Which of the crystals that contain nitrogen has the density we want

Which of these 15 crystals that contain nitrogen has a density of 6.12 g/cm³, give or take 0.30 g/cm³? We go through them one by one, computing the density with r2SCAN in VASP. Each candidate's mean atomic mass is already available, as listed here:

\begin{tabular}{lr}
\hline
candidate & mean atomic mass (u) \\
\hline
Ta2NbN3 (Imm2) & 83 \\
TiRuWN3 (Pm) & 62 \\
AlGaAsN (Pm) & 46 \\
ZrTi2TaN4 (C2/m) & 53 \\
GaCu3N (Pm-3m) & 55 \\
BaSrH3NO6 (P-6) & 28 \\
Hf3Nb4C3N4 (Cm) & 71 \\
HfTiCrN3 (Imm2) & 53 \\
Hf2Ti2AlN3 (P6\_3/mmc) & 65 \\
Ca6SbAsN2 (Fm-3m) & 47 \\
B3AsN2 (I-4m2) & 23 \\
GaIn5N6 (P-6m2) & 61 \\
Hf2Ti3N5 (Immm) & 57 \\
YGaIn2N4 (Pm) & 56 \\
HfTiTaN3 (P-3m1) & 75 \\
\hline
\end{tabular}

For crystals that contain nitrogen, earlier results show that the mean atomic mass and the density mostly rise together, with a higher mean atomic mass going along with a higher density, and that guides the search. Our first pick is Hf2Ti3N5. It comes out at 9.10 g/cm³. The result is too high, so a crystal with a lower mean atomic mass comes next: AlGaAsN, with a mean atomic mass of 46 u. It gives 4.38 g/cm³. The value is too low. The next choice is therefore YGaIn2N4, which has a higher mean atomic mass of 56 u, and its result is 6.13 g/cm³. This is the one we wanted, and the search ends after three runs.